# Finding the biaxial strain in the (001) plane that gives KLaSn2O6 (P4/mmm) the wanted mean nearest-neighbour distance

The mean nearest-neighbour distance of KLaSn2O6 (P4/mmm) should come to 2.2140 Å, within 0.0010 Å. I searched for the biaxial strain in the (001) plane that does this, using MACE-MPA-0 in MACE. We can only run it at 0, +0.8, +1.6 and +2.4 %.

The starting point was 0 %, which gave 2.2079 Å. The value so far is too low. We know that stretching a crystal usually moves its atoms apart. So I tried +1.6 % next. It gives 2.2204 Å. A linear estimate from the last two runs puts the target near +0.78 %. I used +0.8 %, the closest setting available. The result was 2.2140 Å. This lies within the tolerance of the target. The search took three runs.